The search covers 8 crystals of space group P6_3/m. Target: a band gap of 4.122 eV, within 0.200 eV. Each candidate is calculated in turn, with PBE+D3(BJ) in VASP.

The table below gives the known mean atomic mass of each candidate.

| candidate | mean atomic mass (u) |
|---|---|
| Si3Bi2O9 | 46.2 |
| Si3As2O9 | 27.0 |
| La2Si3O9 | 36.1 |
| LaBr3 | 94.7 |
| Ge3Sb4 | 100.7 |
| Sr3GaN3 | 53.5 |
| Ge3N4 | 39.1 |
| Si3Sb2O9 | 33.7 |

Earlier results cover crystals of space group P6_3/m. In these, the band gap is mostly smaller where the mean atomic mass is higher. The search uses this as a guide.

Sr3GaN3 is calculated first. It gives 0.605 eV.

The result falls short of the target. So the search moves to a lower mean atomic mass, picking Si3As2O9 (27.0 u). The result is 4.841 eV.

By a linear estimate, the target lies near a mean atomic mass of 31.5 u. The next candidate is Si3Sb2O9 (33.7 u), the closest left. It gives 4.083 eV.

This crystal meets the target of 4.122 eV. The search stops.